**Screening crystals that contain aluminium for a target minimum direct gap**

The search covers 8 crystals that contain aluminium and looks for a minimum direct gap of 1.4 eV within 0.1 eV. Each candidate is calculated in turn with G0W0@PBE in VASP 6.6.1. Before these calculations, each structure was relaxed with PBE.

Each candidate is listed with its known mean atomic mass:

| candidate | mean atomic mass (u) |
|---|---|
| AlGa2As2P (Imm2) | 57.9 |
| Al3As2P (I-4m2) | 43.6 |
| ScAl5N6 (R3) | 22.0 |
| Al2InSb3 (P3m1) | 89.0 |
| AlGa2N3 (I-4m2) | 34.7 |
| ScAl3N4 (Pm-3m) | 22.7 |
| Al2GaN3 (Immm) | 27.6 |
| AlInO3 (R3c) | 38.0 |

Among crystals that contain aluminium, earlier results show that a higher mean atomic mass mostly goes with a smaller minimum direct gap. This guides the choice of candidates.

The first candidate is AlInO3, with a minimum direct gap of 3.8 eV.

Too high. A candidate with a higher mean atomic mass is next, Al2InSb3 (89.0 u), which gives 1.1 eV.

This is too low, so the next candidate has a lower mean atomic mass: AlGa2As2P, with 57.9 u. It gives 1.9 eV.

After three runs, the search stops with no crystal found. The results and the guiding rule place the required mean atomic mass between 57.9 u and 89.0 u. None of the remaining candidates lies there, and the nearest value obtained is 1.1 eV, for Al2InSb3.